The aim was a volume per atom of 13.340 Å³ for MnFePdPt (Pmmm), within 0.030 Å³, by adjusting the pressure. All runs were PBEsol calculations in VASP 6.6.1. I should mention that I'm limited to 0, 2.5, 5 and 10 GPa, and runs at any other setting aren't possible.

I started at 10 GPa, which gave 12.896 Å³.

Because pressure lowers the volume per atom, a value that is too low tells you which side of the range to search. I therefore went to 2.5 GPa and got 13.337 Å³. That falls within the tolerance, so no further runs were needed.